For MnBi2Te4 (R-3m), the strain along [11-20] under uniaxial stress is sought at which the mean nearest-neighbour distance comes to 2.930 Å, within 0.002 Å. Each run is a calculation with LDA in CP2K 2026.2. The set of settings at which calculations were possible is limited to -4.5, -3, -1.5 and 0 %.

The search begins at 0 %, where the value obtained is 2.955 Å. At this stage the result is too high. It is known that stretching a crystal usually moves its atoms apart, and the search therefore moves to -1.5 %. This setting gives 2.943 Å. The last two results, joined by a straight line, indicate a setting of about -3.1 %. The next run uses the closest available value, -3 %, and gives 2.931 Å. This value meets the target of 2.930 Å within the tolerance, so no further runs are required.